**Exercise: choosing among crystals that contain sulfur by effective hole mass**

Which of these 9 crystals that contain sulfur reaches an effective hole mass of 0.653 mₑ, within 0.020 mₑ? Candidates are calculated singly with HLE17 in VASP 6.6.1. All crystal structures had first been relaxed with r2SCAN.

From earlier calculations, the candidates have the following values of minimum direct gap.

| candidate | minimum direct gap (eV) |
|---|---|
| In2CuAuS4 (I-4) | 0.586 |
| Na2GaInS4 (I-4) | 3.050 |
| Ga2CuAuS4 (I-4) | 1.247 |
| GaInAu2S4 (I-4) | 0.546 |
| Li2GaInS4 (I-4) | 3.348 |
| MgZnHgS3 (P3m1) | 1.776 |
| Ca2MgS3 (P-3m1) | 4.056 |
| K2GaInS4 (I-4) | 2.885 |
| AuCSN (R3m) | 2.868 |

For crystals that contain sulfur, earlier results show that those with a larger minimum direct gap mostly have a larger effective hole mass, so the choice follows minimum direct gap.

Candidate 1 is K2GaInS4, which gives 1.159 mₑ. The result is above the target, so we move to a smaller minimum direct gap and take GaInAu2S4, at 0.546 eV. Result: 0.325 mₑ. By a straight line through the last two points, the target needs a minimum direct gap near 1.466 eV. Ga2CuAuS4, with 1.247 eV, is closest among the rest and yields 0.640 mₑ. This is the one looked for. It agrees with 0.653 mₑ within the tolerance.